The question was at which biaxial strain in the (0001) plane the lattice thermal conductivity at 300 K of AlN (wurtzite) would reach 339.29 W/(m K), within 5.00 W/(m K), and we answered it with PBEsol calculations in VASP. Only the settings -1.2, 0, +1.2 and +2.4 % are admissible for the calculations.

To begin with we ran at +2.4 %, and the result was 239.46 W/(m K). That first run, at the outermost setting, gave a value that was too low. Nothing lay past it, so we went the other way to 0 %, and the result was 307.40 W/(m K).

Going by a straight line through the two latest results, the target sat at roughly −1.1 %. The closest setting on offer was −1.2 %, which came out at 338.95 W/(m K). So we had hit the target within the tolerance and stopped.